**Selection of a crystal by band gap among crystals that contain gallium**

Which of 10 crystals that contain gallium has a band gap of 3.81 eV within 0.10 eV? Candidates are calculated one after the other with GLLB-SC in GPAW. All calculations used geometries relaxed beforehand with PBEsol. Candidates and their known mean atomic masses:

| candidate | structure | mean atomic mass (u) |
|---|---|---|
| Al2GaAs3 | Imm2 | 58.1 |
| AlGa6InAs2P6 | P1 | 56.0 |
| Al2GaInO6 | R3 | 33.5 |
| AlGaInB5N8 | Pm | 23.6 |
| AlGa3Sb4 | P3m1 | 90.4 |
| ZnGa2Se4 | Ama2 | 74.4 |
| ScGaIn2N4 | Cm | 50.0 |
| GaBAs2 | P-4m2 | 57.6 |
| Ga4As3P | Amm2 | 66.8 |
| Ga5SbAs4 | Imm2 | 77.0 |

Among crystals that contain gallium, a higher mean atomic mass has mostly been found together with a smaller band gap in earlier results. This trend is used to select candidates. The search starts with Ga4As3P, which gives 1.42 eV. Too low. Moving to a lower mean atomic mass, the next run is Al2GaInO6 (mean atomic mass 33.5 u), with a result of 5.46 eV. A straight line through the last two results puts the target at a mean atomic mass of about 47.1 u. Of the remaining candidates, ScGaIn2N4 comes nearest (50.0 u), and it gives 2.05 eV. The search terminates here, after three runs, with no crystal found. The current results, read against the search rule, indicate a mean atomic mass between 33.5 u and 50.0 u for the wanted crystal. No remaining candidate has a mean atomic mass within these limits. The closest computed value was 5.46 eV, for Al2GaInO6.